### Finding the pressure that gives CaZn2O3 (P3m1) its wanted lattice parameter c

For CaZn2O3 (P3m1), we search for the pressure that brings the lattice parameter c to 8.108 Å, within 0.010 Å. Each run uses LDA in CP2K. Only the settings 0, 3, 6 and 12 GPa are available for a run, and the search stays within them.

A first run at 0 GPa returns 8.186 Å. The current result is too high. Since pressure usually shortens the lattice parameters, the next run moves to 6 GPa, which gives 8.077 Å. A linear estimate gives about 4.3 GPa. Since 3 GPa is the nearest available setting, we run it and get 8.129 Å. The target of 8.108 Å lies between the results for 3 GPa and 6 GPa, two neighbouring settings, but neither result falls within the tolerance. The closest is 3 GPa, with 8.129 Å. A straight line between the two results reaches the target at about 4.2 GPa.